Determination of the biaxial strain in the (100) plane giving a set density for InTe (I4/mcm)

Task: find the biaxial strain in the (100) plane at which InTe (I4/mcm) has a density of 6.21 g/cm³ (tolerance 0.01 g/cm³). Method: r2SCAN+SOC, in the unnamed plane-wave code. Given: calculations can be carried out at -2.4, -1.6, -0.8 and 0 % and at no intermediate or further setting.

At 0 %, the first run gives 6.04 g/cm³. Result so far: too low. Known relation: stretching a crystal usually lowers its density. Next setting accordingly: -0.8 %. Value: 6.10 g/cm³. By a straight line through the last two points, the target lies at about -2.27 %. Next run at -2.4 %, the nearest possible setting, gives 6.21 g/cm³. This is close enough to the target, and the search ends here after three runs.